Search among films that contain tantalum for a given electron affinity

The aim is to find which of 10 films that contain tantalum has an electron affinity of 4.12 eV, within 0.05 eV. The electron affinity is calculated with LDA in SIESTA, one candidate at a time. All structures had been relaxed with PBEsol before these calculations.

Earlier calculations give the band gap of each candidate, listed below.

| candidate | crystal structure | film | band gap (eV) |
|---|---|---|---|
| TaNO(110) | C2/m | 3.7 Å | 2.20 |
| LiTaO3(100) | Cmcm | 9.9 Å | 3.22 |
| MgTa2O6(001) | P4_2/mnm | 18.4 Å | 2.58 |
| Ta3N5(001) | Cmcm | 5.1 Å | 0.64 |
| TaNbAg2O6(11-20) | R-3 | 8.2 Å | 1.65 |
| TaAlO4(100) | C2/m | 11.6 Å | 3.75 |
| YTaO4(010) | P2/c | 10.8 Å | 4.01 |
| TaInO4(001) | P2/c | 7.8 Å | 2.52 |
| Li4TaAlO6(010) | Amm2 | 5.2 Å | 3.05 |
| Ta2O5(010) | Pmmn | 13.0 Å | 0.74 |

For films that contain tantalum, earlier results show that a larger band gap mostly goes with a smaller electron affinity, and the choice of candidates follows this. The search begins with MgTa2O6(001), at 5.00 eV. To lower the result, YTaO4(010) is chosen for its larger band gap of 4.01 eV. It gives 3.80 eV. Linear estimation from the last two results suggests a band gap near 3.63 eV. Among the remaining crystals, TaAlO4(100) with 3.75 eV is closest and gives 4.10 eV. This lies within tolerance, so this crystal is the one sought.